To find the biaxial strain in the (0001) plane giving BN (P6_3/mmc) a band gap of 5.94 eV (tolerance 0.01 eV), a series of TASK calculations was run in GPAW. All calculations used geometries relaxed beforehand with r2SCAN+rVV10. Permitted settings for the runs: -2.4, -1.2, 0, +1.2 and +2.4 %.

At 0 %, the calculated value is 5.82 eV. This is below the target. Since one run does not show which direction to take, a second run is made at −2.4 %. It gives 5.94 eV. Result: −2.4 %, with 5.94 eV. The target of 5.94 eV is met after two runs.